**Which of the films with (111) faces that contain chlorine has the required electron affinity**

The problem is to find which of 9 films with (111) faces that contain chlorine has an electron affinity of 1.7 eV, within 0.1 eV. The electron affinity is calculated with HSE06@PBE in GPAW 26.7.0, for one candidate at a time. The geometries were not optimized anew: they had been relaxed beforehand with PBEsol.

We begin from the values of band gap found in earlier calculations, which are given for each candidate in the table.

\begin{tabular}{lrrr}
\hline
candidate & crystal structure & film & band gap (eV) \\
\hline
Cs2TeCl6(111) & Fm-3m & 6.0 Å & 3.578 \\
Si4Cl(111) & – & 13 Å, H-capped, Cl at the surface & 1.496 \\
CaClF(111) & – & 8 Å, F at the surface & 6.406 \\
Cs2SnCl6(111) & Fm-3m & 6.0 Å & 4.345 \\
CaCl2(111) & fluorite & 7.6 Å & 6.575 \\
Cs2HfCl6(111) & Fm-3m & 6.0 Å & 5.927 \\
CaBrCl(111) & – & 8 Å, Br at the surface & 6.244 \\
CaICl(111) & – & 8 Å, I at the surface & 5.591 \\
SrCl2(111) & fluorite & 16.0 Å & 6.614 \\
\hline
\end{tabular}

The choice is guided by a tendency seen in earlier results for films with (111) faces that contain chlorine: a larger band gap mostly goes with a smaller electron affinity.

For Cs2SnCl6(111), the first candidate, the electron affinity is found to be 3.5 eV. As the result is too high, we proceed to SrCl2(111), whose band gap of 6.614 eV is larger. The calculation gives 1.6 eV. This meets the requirement, and the search is complete after two runs.